The task was to set the strain along [100] under uniaxial stress so that Fe9PtSn2 (Cmmm) had a volume per atom of 13.79 Å³, within 0.01 Å³. Calculations with MACE-MPA-0 in MACE answered it. We could run the calculations at 0, +1.2, +2.4 and +3.6 % and at no other settings.

A first run at 0 % came out at 13.68 Å³. We had a value that was too low. The physics was clear: stretching a crystal usually gives it more volume. So +2.4 % came next. Its result was 13.79 Å³. The target was 13.79 Å³, and this result fell within the tolerance. The search ended.